### Locating a target value of formation energy among crystals of space group P6_3

This section describes a search among 10 crystals of space group P6_3 for a formation energy of -3.32 eV/atom (tolerance 0.06 eV/atom). Candidates were calculated sequentially with PBE+U in VASP. For all candidates, the mean atomic mass is available beforehand, as listed below.

| candidate | mean atomic mass (u) |
|---|---|
| Gd3CuSnS7 | 73 |
| Gd3ZnGaS7 | 69 |
| Gd3WBO9 | 58 |
| Cr4GeO7 | 33 |
| MnCr3GeO7 | 33 |
| Gd3CuGeS7 | 69 |
| Gd3CuSiS7 | 66 |
| KVTeO4 | 40 |
| Sc3VSiO9 | 26 |
| Cr3BTeO9 | 31 |

For crystals of space group P6_3, earlier calculations indicate that the formation energy is mostly higher where the mean atomic mass is higher. This relation informed the order in which candidates were examined.

The calculation for Gd3CuGeS7, the first candidate, gives -1.72 eV/atom. Being above the target, this result points to a lower mean atomic mass. Sc3VSiO9, with 26 u, was therefore calculated next and gives -3.31 eV/atom. This crystal is therefore the one sought, and the search ends here.